Which of 11 crystals that contain arsenic has a volume per atom of 25.1 Å³, within 0.5 Å³? The volume per atom is calculated with PBE in the unnamed plane-wave code, one candidate at a time. For all candidates, the mean atomic mass is known in advance:

```json
[
  {"candidate": "Si2As", "structure": "P4/mbm", "mean atomic mass (u)": 43.7},
  {"candidate": "Sn3As", "structure": "Cu3Au type", "mean atomic mass (u)": 107.8},
  {"candidate": "Ga4As3N", "structure": "P4/mmm", "mean atomic mass (u)": 64.7},
  {"candidate": "InB2As3", "structure": "P6/mmm", "mean atomic mass (u)": 60.2},
  {"candidate": "GaAs2", "structure": "P4/mmm", "mean atomic mass (u)": 73.2},
  {"candidate": "AlB2As3", "structure": "P4/mmm", "mean atomic mass (u)": 45.6},
  {"candidate": "Y2As", "structure": "antifluorite", "mean atomic mass (u)": 84.2},
  {"candidate": "As2I", "structure": "R-3m", "mean atomic mass (u)": 92.2},
  {"candidate": "NbBe3As", "structure": "Pm-3m", "mean atomic mass (u)": 39.0},
  {"candidate": "As3P2", "structure": "R-3c", "mean atomic mass (u)": 57.3},
  {"candidate": "BAs", "structure": "wurtzite", "mean atomic mass (u)": 42.9}
]
```

Among crystals that contain arsenic, a higher mean atomic mass mostly goes with a larger volume per atom, according to earlier results. We use this to choose the next candidate.

1. Our first choice is As3P2, and its volume per atom is 20.4 Å³.
2. Since the value is too low, we choose Y2As, whose mean atomic mass is higher, at 84.2 u. Its result is 26.4 Å³.
3. The linear estimate from the last two results is a mean atomic mass of about 78.4 u. Of the crystals left, GaAs2, at 73.2 u, is nearest, and it gives 24.9 Å³.

This is the crystal we were looking for, so the search ends here.